### Surface energy screening across films that contain magnesium

Among 17 films that contain magnesium, I searched for a surface energy of 0.85 J/m² within 0.04 J/m², running MACE-MPA-0 in MACE for one candidate at a time. For reference, here is the mean nearest-neighbour distance of every candidate, taken from earlier calculations:

| candidate | crystal structure | film | mean nearest-neighbour distance (Å) |
|---|---|---|---|
| MgGeO3(11-20) | R-3 | 7.4 Å | 1.897 |
| MgCdSeS(11-20) | R3m | 4.2 Å | 2.452 |
| MgRh(110) | CsCl type | 8.8 Å | 2.693 |
| MgHg4S5(100) | I-4m2 | 4.1 Å | 2.474 |
| MgCd2O3(11-20) | P3m1 | 5.1 Å | 2.043 |
| MgScGaO4(11-20) | R3m | 8.2 Å | 1.956 |
| SrMg2As2(11-20) | P-3m1 | 13.2 Å | 2.754 |
| MgZn4CdO6(010) | Cm | 15.1 Å | 1.989 |
| Mg3Te2Se(10-10) | P6_3mc | 11.7 Å | 2.669 |
| MgTe(10-10) | wurtzite | 12.0 Å | 2.765 |
| MgAu2Sn2Pb(11-20) | R3m | 4.6 Å | 2.760 |
| MgCdTe2(110) | I-42d | 9.1 Å | 2.788 |
| MgZn5O6(100) | C2 | 9.7 Å | 1.955 |
| MgHgS2(010) | Cm | 8.2 Å | 2.448 |
| MgTiO3(11-20) | R-3 | 5.1 Å | 1.904 |
| Mg2Hg(100) | Pnma | 9.2 Å | 2.937 |
| MgCd4Te5(100) | Imm2 | 9.3 Å | 2.806 |

In films that contain magnesium, the mean nearest-neighbour distance and surface energy have mostly moved in opposite directions in earlier results: a larger mean nearest-neighbour distance, a lower surface energy. That is used to pick the next candidate. The first run, for MgCd4Te5(100), gives 0.19 J/m². Below target, so the next candidate has a smaller mean nearest-neighbour distance: MgCd2O3(11-20) at 2.043 Å. It gives 0.84 J/m². That is close enough to 0.85 J/m² to be within the tolerance, so this crystal is the one sought.